# Pressure needed for the target density of Al6CuPt2 (P-3m1)

Using MACE-MPA-0 in MACE, we search for the pressure at which the density of Al6CuPt2 (P-3m1) equals 6.81 g/cm³ within 0.02 g/cm³. Only the settings 0, 2, 4 and 6 GPa are available for runs.

The first run, at 0 GPa, gives 6.68 g/cm³. The value so far is too low. Since pressure raises the density, the next run used 4 GPa, which gave 6.91 g/cm³.

The last two runs, joined by a straight line, point to about 2.3 GPa. The nearest setting available is 2 GPa, which gives 6.80 g/cm³. This is close enough to the target, and the search ends after three runs.